The aim is to determine the biaxial strain in the (100) plane for which Ga2WB2 (Imm2) attains a density of 9.101 g/cm³, within a tolerance of 0.010 g/cm³. The calculations are carried out in GPAW with PBE. Calculations are available only at the following settings: -2.4, -1.6, -0.8 and 0 %.

A first calculation at 0 % returns 8.910 g/cm³.

So far the result is too low. It is known that stretching a crystal usually lowers its density. The search therefore moves to -1.6 %, which yields 9.103 g/cm³. The deviation from the target is within the tolerance, and the search stops here.